We determine, through calculations with PBE in the unnamed plane-wave code, the biaxial strain in the plane normal to [001] at which the volume per atom of TiB2 (P6/mmm) equals 8.69 Å³ within 0.04 Å³. Runs were possible at -2.21, -2.08, -1.05, -0.84, -0.5, -0.2, 0, +0.84, +2, +2.07, +2.84 and +3.86 % and at no other settings, which limits the question to these points.

We begin at +3.86 %, which yields 9.08 Å³. The value so far was too high. Because stretching a crystal usually gives it more volume, the next run used +2.84 %, which gave 8.94 Å³. A linear estimate from the last two runs points to about +1.019 %, so we run at +0.84 %, the closest available setting, and obtain 8.67 Å³. This lies within the tolerance, so the search ends here.